Our target is a mean nearest-neighbour distance of 2.441 Å for Sc6InSnC2 (Fm-3m), within 0.001 Å, and the setting to vary is the strain along [110] under uniaxial stress. Each run is a MACE-MPA-0 calculation in MACE 0.3.16. Any answer has to come from a short list, since runs are available at -2, -1, 0, +1 and +2 % and nowhere in between.

Starting at 0 %, we obtain 2.452 Å. At this point the value is too high. It is well established that stretching a crystal usually moves its atoms apart, so −2 % is the sensible next step. It gives 2.429 Å. If the last two results are joined by a straight line, the target lies at about −1.0 %. The nearest setting available, −1 %, gives 2.441 Å. That is within the tolerance, so the search stops here.